**Finding a target minimum direct gap among crystals that contain potassium**

Sought here is a crystal among 14 crystals that contain potassium with a minimum direct gap of 3.412 eV, within 0.200 eV. Values come from PBE in VASP, one candidate at a time. Structures used here were relaxed beforehand with PBEsol. Known values of mean atomic mass for the candidates are as follows.

```json
[
  {"candidate": "KLiTa2O6", "structure": "Pmm2", "mean atomic mass (u)": 50},
  {"candidate": "KAlAgF5", "structure": "Pmmm", "mean atomic mass (u)": 34},
  {"candidate": "K2Na3F5", "structure": "I4/mmm", "mean atomic mass (u)": 24},
  {"candidate": "KSbO3", "structure": "R-3", "mean atomic mass (u)": 42},
  {"candidate": "KAlO2", "structure": "Fd-3m", "mean atomic mass (u)": 25},
  {"candidate": "KAgTe", "structure": "P4/nmm", "mean atomic mass (u)": 92},
  {"candidate": "K2Na3Br5", "structure": "I4/mmm", "mean atomic mass (u)": 55},
  {"candidate": "K2SnCl6", "structure": "Fm-3m", "mean atomic mass (u)": 46},
  {"candidate": "KLaC2O6", "structure": "Pmn2_1", "mean atomic mass (u)": 30},
  {"candidate": "KNbO3", "structure": "P4mm", "mean atomic mass (u)": 36},
  {"candidate": "K2SnO3", "structure": "Pnma", "mean atomic mass (u)": 41},
  {"candidate": "KMgF3", "structure": "cubic perovskite", "mean atomic mass (u)": 24},
  {"candidate": "CsKInAgCl6", "structure": "P4_2/mmc", "mean atomic mass (u)": 61},
  {"candidate": "KNaNb2O6", "structure": "R3", "mean atomic mass (u)": 34}
]
```

Earlier results for crystals that contain potassium show that those with a higher mean atomic mass mostly have a smaller minimum direct gap. This guides the choice.

Starting with CsKInAgCl6 gives 0.846 eV. Below target, so the search moves to a lower mean atomic mass: KAlAgF5 at 34 u gives 3.292 eV. This crystal is the one sought, matching 3.412 eV. The search ends after two runs.